# Target minimum direct gap for HgTe (P3_121): search over pressure

We search for the pressure that brings the minimum direct gap of HgTe (P3_121) to 0.98 eV, allowing 0.01 eV, using HSE06 in PySCF. Before these calculations, all structures were relaxed with a different method, PBEsol. We can run the calculation at 0, 1, 2 and 3 GPa, but not at any other setting.

A first run at 0 GPa yields 0.95 eV. Run one was made at the edge of the available settings. Its value was too low, which leaves settings on one side only. Setting 2 GPa comes next and gives 1.04 eV. From the last two runs, a linear estimate gives 0.7 GPa. At 1 GPa, the closest available setting, the result is 0.98 eV. The result is close enough to 0.98 eV, and no further runs are needed.